Task: find, among 14 crystals of space group Cm, a crystal whose maximum zone-centre phonon frequency without LO shift is 273.2 cm⁻¹ (tolerance 7.0 cm⁻¹). Method: PBE, program: VASP 6.6.1, one candidate per run.

From earlier calculations, the bulk modulus of every candidate is known. The values are:

| candidate | bulk modulus (GPa) |
|---|---|
| TaNbP4 | 157 |
| Al4SbAsP2 | 68 |
| In3SbAsP | 47 |
| Al4AsP3 | 79 |
| Al4GaAsP4 | 78 |
| AlGa3Sb2As2 | 51 |
| Mg2Cd2TeSe3 | 42 |
| Cs2Rb2Se3S3 | 11 |
| Al3SbAsP | 65 |
| Zn3Be3Se2S4 | 74 |
| Ga3SbAsP | 58 |
| Zn3CdSeS3 | 61 |
| AlIn4SbP4 | 55 |
| Cd2Hg2Te3Se | 36 |

Earlier results for crystals of space group Cm show that those with a higher bulk modulus mostly have a higher maximum zone-centre phonon frequency without LO shift. This guides the choice of the next candidate.

For Zn3CdSeS3, the first candidate, the calculated maximum zone-centre phonon frequency without LO shift is 306.5 cm⁻¹. The last result is too high, so the next candidate has a lower bulk modulus: AlGa3Sb2As2, with 51 GPa. It gives 339.2 cm⁻¹. The result for AlGa3Sb2As2 moved away from the target, against the rule of thumb. The bulk modulus is therefore not all that counts. The search continues. To lower the result, Mg2Cd2TeSe3 is taken next, with a lower bulk modulus of 42 GPa. It gives 277.7 cm⁻¹. This crystal meets the target 273.2 cm⁻¹ within the tolerance, so it is the one sought. The search ends after three runs.